Goal: the biaxial strain in the (001) plane at which the c-axis Drude plasma energy of Hf2Au (I4/mmm) reaches 3.29 eV, within 0.02 eV. Calculations use PBEsol in VASP 6.6.1. Calculations can be done for 0, +0.8, +1.6 and +2.4 % and for no other settings.

The search starts at 0 %, which gives 3.57 eV.
Run one was at an extreme setting. The value was above the target. Only one direction is left to search. +1.6 % was tried next. Result: 3.29 eV.
This lies within the tolerance. The search ends.